We want the biaxial strain in the (0001) plane at which the Fermi velocity of MoP (WC type) reaches 6.808 ×10⁵ m/s, within 0.040 ×10⁵ m/s, and we find it with LDA calculations in CP2K 2026.2. The runs are limited to -2.4, -1.6, -0.8 and 0 %, and nothing in between.

The first run, at 0 %, gives 6.493 ×10⁵ m/s. Starting at an end of the range, we get a value that is too low. That leaves one direction to search in. −0.8 % comes next and gives 6.715 ×10⁵ m/s.

The last step helps but doesn't reach the target, so we continue to −1.6 %. That gives 6.916 ×10⁵ m/s. Between −1.6 % and −0.8 % there is no other setting, and the target of 6.808 ×10⁵ m/s lies between their results. Neither is within the tolerance, so we report the closer one, −0.8 %, with 6.715 ×10⁵ m/s. Linear interpolation puts the target at about −1.17 %.